The question here is at which biaxial strain in the (0001) plane the mean nearest-neighbour distance of Cu3SeS2 (P-6m2) reaches 2.2250 Å, within 0.0030 Å, and calculations with PBEsol in VASP are used to answer it. The calculations, however, can be carried out only at the settings -4.5, -3, -1.5 and 0 %, and the answer must therefore be sought among these values.

We begin at −3 %, where the calculation gives 2.2062 Å. It is known that stretching a crystal usually moves its atoms apart. With the current value too low, this fixes the side on which the search must continue, and the run with 0 % returned 2.2414 Å. The last two runs, joined by a straight line, suggest that the target is reached at about −1.4 %. We therefore take −1.5 %, the nearest setting, and obtain 2.2239 Å. The value is within the tolerance, so the search stops at this point.